Setting the energy above the undeformed crystal of TiO2 (anatase) through the uniaxial strain along x

I looked for the uniaxial strain along x at which the energy above the undeformed crystal of TiO2 (anatase) reaches 7.0 meV/atom, within 0.5 meV/atom, by calculating it with LDA in the unnamed code. Only +0.6, +1.2, +1.8, +2.4 and +3 % can be used as settings.

Starting at +0.6 %, I obtain 0.5 meV/atom.

At this point the result was too low. It is known that the energy rises as the crystal is deformed further, so the next run used +1.8 % and gave 4.1 meV/atom.

Since the last step did not go far enough, I moved on to +2.4 % and obtained 7.2 meV/atom.

This is within the tolerance of the target, so I stopped the search here.